## Selection of a crystal from crystals that contain gallium by its minimum direct gap

Target: a minimum direct gap of 1.5 eV, within 0.1 eV. Candidates: 12 crystals that contain gallium. Each is calculated in turn with MS2 in GPAW 26.7.0. The calculations used structures relaxed earlier with PBE. The candidates and their known mean atomic masses are as follows.

```
candidate,mean atomic mass (u)
GaIn3S6 (R3),60.65
GaBSbAs (R3m),69.30
AlGaInP3 (Cm),50.74
AlGa2InP4 (Cm),50.64
Al2GaInO6 (P-6m2),33.45
LiGaO2 (P4/mmm),27.17
AlGaInP3 (Imm2),50.74
AlGa3P4 (Cm),45.01
Ga4As3P (Cm),66.83
Al3GaSbAs2P (Amm2),56.66
AlGa2P3 (R3),43.23
GaInAsP (Pmm2),72.61
```

Among crystals that contain gallium, a higher mean atomic mass mostly goes with a smaller minimum direct gap. Earlier results show this. The search uses it as a guide.

1. The first calculation is for AlGa3P4. The result is 1.9 eV.
2. The value lies above the target. So the next candidate should have a higher mean atomic mass. Al3GaSbAs2P is chosen, at 56.66 u. Its result is 1.0 eV.
3. The last two results define a straight line. It reaches the target near a mean atomic mass of 50.19 u. AlGa2InP4 is the nearest candidate left, at 50.64 u. It gives 1.5 eV.

This is the crystal looked for. The search concludes.